### Finding the pressure that sets the band gap of LiF (rock salt)

Calculations with PBE in the unnamed plane-wave code are used to locate the pressure at which the band gap of LiF (rock salt) equals 9.02 eV to within 0.03 eV. Runs are available only at -2, -1, 0, 0.9, 2.1, 4.5, 15, 22.5 and 30 GPa.

We begin at 4.5 GPa and obtain 9.35 eV. The result is above the target. To learn the direction, a run at 0 GPa follows, which gives 8.83 eV. A linear estimate from the last two runs puts the target near 1.64 GPa. The closest setting available is 2.1 GPa, and it yields 9.08 eV. The results at 0 GPa and 2.1 GPa lie on either side of the target. The run at 0.9 GPa in between gives 8.94 eV. Between the adjacent settings 0.9 GPa and 2.1 GPa the result crosses 9.02 eV, yet neither run is within the tolerance. Of the two, 2.1 GPa is closer, giving 9.08 eV. A linear estimate puts the crossing at about 1.59 GPa.